The task is to find the pressure that brings the mean nearest-neighbour distance of Sr2HfSnO6 (C2/m) to 2.15 Å, within 0.01 Å. Calculations with PBEsol in GPAW answer it. We restrict the search to 0, 4, 8 and 12 GPa, since the setup allows runs at these settings only.

Our first run uses 4 GPa and returns 2.13 Å.

The result so far is too low. Since pressure usually brings the atoms closer together, the search moves to 0 GPa, which gives 2.15 Å.

This is within the tolerance, so the search ends.